Which strain along [001] under uniaxial stress gives B2AsN (P-4m2) a volume per atom of 9.92 Å³? We accept any result within 0.01 Å³. To find out, we run rVV10 calculations in Quantum ESPRESSO. Only the following settings can be chosen for a run: -1.5, -1, -0.5 and 0 %.

Let us start with -1 %. The result is 9.85 Å³. The current value is too low. Here the physics helps, since stretching a crystal usually gives it more volume. The next setting is therefore -0.5 %. It gives 9.88 Å³. A straight line through the two latest points crosses the target at roughly +0.17 %. So we go to 0 %, the nearest setting. This gives 9.91 Å³. We have hit the target within the tolerance. The search is over.

Every run we made so far appears in the table below. The runs are listed from first to last.

| strain (%) | volume per atom (Å³) |
|---|---|
| -1 | 9.85 |
| -0.5 | 9.88 |
| 0 | 9.91 |